# Crystals of three elements screened for a target maximum zone-centre phonon frequency without LO shift

This memo describes a search among 14 crystals of three elements for a crystal whose maximum zone-centre phonon frequency without LO shift is 602.37 cm⁻¹, within 20.00 cm⁻¹. Each candidate is calculated in turn with RPBE in SIESTA. Previous calculations provide the bulk modulus for all candidates, summarised here.

```
candidate         bulk modulus (GPa)
Al4NiPt (I422)                 125.0
Al4CoPt (I422)                 117.2
Al3SbAs2 (P3m1)                 56.4
MgSnAs2 (R3m)                   38.8
Al2SbAs (P-4m2)                 53.7
Sc3AlO6 (R3)                   168.9
CaPdBr6 (R-3)                   20.7
TaNbC2 (P4/mmm)                306.8
HfNbC2 (P4/mmm)                261.9
NaLiHg (P-6m2)                  17.7
Lu2ScZn9 (P-3m1)                75.2
Ge2SnPb (P-4m2)                 36.1
Li3GaIn (R3m)                   30.9
HfMoN2 (P-3m1)                 268.1
```

Since earlier results for crystals of three elements mostly pair a higher bulk modulus with a higher maximum zone-centre phonon frequency without LO shift, the bulk modulus of each candidate serves as a guide to its maximum zone-centre phonon frequency without LO shift.

Starting with CaPdBr6, the calculated maximum zone-centre phonon frequency without LO shift is 210.08 cm⁻¹. That is too low. A candidate with a higher bulk modulus is needed, so TaNbC2 (306.8 GPa) comes next and gives 588.74 cm⁻¹. That value is close enough to 602.37 cm⁻¹, so this crystal is the one sought, found after two runs.